Our question is simple to state: what biaxial strain in the (0001) plane brings the mean nearest-neighbour distance of Nb3MoSeS7 (P3m1) to 2.459 Å, to within 0.001 Å? Calculations with LDA in SIESTA 5.4.2 will tell us. Runs are available at 0, +0.5, +1 and +1.5 % and at no other settings.

Starting at 0 %, the calculation returns 2.450 Å. A value that is too low can be corrected with some basic physics: stretching a crystal usually moves its atoms apart. So we move to +0.5 %. This gives 2.453 Å. From a linear estimate through the last two runs we get about +1.50 %, so we run at the nearest available setting, +1.5 %. It gives 2.460 Å. At +1.5 % we get 2.460 Å, which meets the target. The search needed three runs.